In this example, the question is at which biaxial strain in the (0001) plane the minimum direct gap of SnSeS (P3m1) reaches 1.18 eV, within 0.01 eV. To answer it, we run calculations with LDA (VWN) in FLEUR MaX-R8.1. One detail to keep in mind is that the crystal structures were relaxed with PBE+D3(BJ) before these calculations were made. In this tutorial, the only settings we can run are -1.5, -0.75, 0, +0.75 and +1.5 %.

To begin, a run at 0 % yields 1.01 eV. This value is below the target, and one point alone does not show the direction to move. A second run at +0.75 % gives 0.83 eV. Using a straight line through the two latest results, the estimate is about -0.71 %. The closest setting we can use is -0.75 %, and it yields 1.15 eV. The last step went the right way but not far enough, so we go further, to -1.5 %. This gives 1.18 eV. This result is close enough to the target of 1.18 eV, and the search stops here after four runs.